To find the strain along [001] under uniaxial stress at which SiGeS4 (I-4) has a band gap of 2.11 eV (within 0.01 eV), I ran PBE calculations in CP2K 2026.2. The set of possible settings is fixed: -1.5, 0, +1.5 and +3 %.

A first calculation at 0 % returns 2.18 eV. That is too high, and one run does not show which way to go, so the second run is at +1.5 %. It gives 2.15 eV. From the last two runs, a linear estimate lands at about +3.5 %. At +3 %, the closest setting available, the result is 2.11 eV. That meets the target within the tolerance, and the search ends there.

All runs mentioned so far are collected below in the order they were run.

```
strain (%)  band gap (eV)
0                    2.18
1.5                  2.15
3                    2.11
```